## Progress on finding the strain along [010] under uniaxial stress that gives ScTaO4 (Cmc2_1) the wanted minimum direct gap

At what strain along [010] under uniaxial stress does the minimum direct gap of ScTaO4 (Cmc2_1) come to 3.31 eV, within 0.02 eV? To answer this, we ran calculations with PBE in SIESTA at a sequence of settings. We took the crystal structures as relaxed earlier with r2SCAN. The calculations could only be carried out at -1.5, 0, +1.5 and +3 %, so the answer has to be read from these settings.

We began at 0 % and obtained 3.60 eV. That was higher than wanted, but one run could not show which way to go, so we probed at -1.5 % as well and found 3.75 eV. From a linear estimate based on the last two runs we expected the target at about +2.9 %, so we ran at +3 %, the closest setting available, and obtained 3.30 eV. The result matches the target of 3.31 eV within the tolerance, and with three runs made the search was finished.